### Screening mercury-doped crystals for a target substitution energy

Using GPAW with PBE+D3(BJ), the substitution energy is calculated for one of 14 mercury-doped crystals after another, until one comes within 0.030 eV of 1.506 eV.

The distance to the site's neighbours of each candidate comes from earlier calculations and is collected in the following table.

| candidate | crystal structure | defect | mean distance to neighbours (Å) |
|---|---|---|---|
| Ga2In2TeSe3 | P3m1 | Hg-doped, cell of 32 atoms | 2.658 |
| AlGa5As6 | P3m1 | Hg-doped, cell of 36 atoms | 2.604 |
| VSbS4 | P-6m2 | Hg-doped, cell of 24 atoms | 2.634 |
| Ga4TeSe2S | P3m1 | Hg-doped, cell of 32 atoms | 2.626 |
| Ga3InTe2Se2 | P3m1 | Hg-doped, cell of 32 atoms | 2.675 |
| Ga2SeS | P-6m2 | Hg-doped, cell of 32 atoms | 2.629 |
| GaInTe2 | P-6m2 | Hg-doped, cell of 32 atoms | 2.820 |
| Ga4SeS3 | Cm | Hg-doped, cell of 32 atoms | 2.615 |
| GaInSe2 | R3m | Hg-doped, cell of 28 atoms | 2.725 |
| Al4TeSeS2 | P3m1 | Hg-doped, cell of 32 atoms | 2.647 |
| Ga4TeSe3 | P3m1 | Hg-doped, cell of 32 atoms | 2.773 |
| GaSe | R3m | Hg-doped, cell of 28 atoms | 2.658 |
| Ga4Se3S | P3m1 | Hg-doped, cell of 48 atoms | 2.582 |
| GaIn3Se3S | P3m1 | Hg-doped, cell of 32 atoms | 2.697 |

Among mercury-doped crystals, a larger distance to the site's neighbours has mostly gone with a lower substitution energy in earlier results. That is a useful guide for picking the next candidate.

The search starts with Hg-doped Ga2In2TeSe3, which gives 1.020 eV. Since the result is below the target, a crystal with a smaller distance to the site's neighbours comes next. Hg-doped AlGa5As6, at 2.604 Å, gives 1.503 eV. This is the crystal that was being looked for, so the search ends here.